To find which of 11 crystals that contain tellurium has a minimum direct gap of 0.947 eV within 0.060 eV, candidates are calculated singly with HSE06@PBE in GPAW 26.7.0. The crystal structures were relaxed beforehand with PBE. Below, each candidate is listed with its known mean atomic mass.

```
candidate             mean atomic mass (u)
Zn2Cd3HgTe6 (P3m1)                  119.51
Ge2SnTe3 (I4/mmm)                   107.80
Li2Te (antifluorite)                 47.16
Pb3TeSe2 (C2/c)                     151.19
GaTlTeSe (Fmmm)                     120.17
InSbTe3 (Cc)                        123.88
Zn2BeTeS2 (Imm2)                     55.25
Mg2Cd2TeSe3 (Pmm2)                   79.74
ZnPbTe2 (P3m1)                      131.94
Ba2TeO (R-3m)                       104.56
Mg3PbTe2Se2 (Pm)                     86.66
```

For crystals that contain tellurium, earlier results link the mean atomic mass to the minimum direct gap: where the mean atomic mass is higher, the minimum direct gap is mostly smaller. The choice of candidates follows this. First, Ba2TeO is calculated: 2.368 eV. Too high, so the search moves to a higher mean atomic mass. Pb3TeSe2, with 151.19 u, gives 0.890 eV. The crystal matches the target of 0.947 eV. The search ends after two runs.